For Al2GaN3 (P4/nmm), the pressure is sought at which the band gap equals 3.866 eV to within 0.030 eV. The runs use MGGAC in VASP 6.6.1. All structures used here had first been relaxed with r2SCAN. Calculations can be done at 0, 5, 10 and 20 GPa and at no other setting.

At 0 GPa, the first run gives 3.531 eV. A value that is too low at the outermost setting leaves a single direction open. The search therefore continues with 5 GPa and obtains 3.695 eV. A straight line through the last two runs reaches the target at about 10.2 GPa. The nearest setting available is 10 GPa, which gives 3.847 eV. This is within the tolerance, and the search ends.